The question is which of 10 crystals that contain oxygen has a band gap of 5.3 eV, within 0.1 eV. The band gap is calculated with G0W0@r2SCAN in VASP 6.6.1, one candidate at a time. Before these calculations, all structures had been relaxed with PBEsol.

The mean atomic mass is already known for each candidate. It is listed below.

| candidate | structure | mean atomic mass (u) |
|---|---|---|
| AlGa2Ag3O6 | C2/m | 48.8 |
| AlGa2Cu3O6 | C2/m | 37.8 |
| ZnO | rock salt | 40.7 |
| AlGa2Au3O6 | C2/m | 71.1 |
| LaAl2BiO6 | P-3m1 | 49.8 |
| NbAlO4 | P2_12_12 | 30.6 |
| Na2ScH4ClO4 | P4/nmm | 16.2 |
| AlAgO2 | I-42d | 41.7 |
| Na7LiO8 | C2/m | 18.5 |
| ZrSi3O8 | Cmmm | 25.3 |

Candidates are chosen with one trend in mind. In earlier results for crystals that contain oxygen, those with a higher mean atomic mass mostly show a smaller band gap.

Candidate one is AlGa2Ag3O6. Its calculated band gap is 2.4 eV. The value falls short of the target. The search moves to a lower mean atomic mass. ZrSi3O8 has 25.3 u and gives 5.3 eV. This crystal meets the target. No further candidates were checked.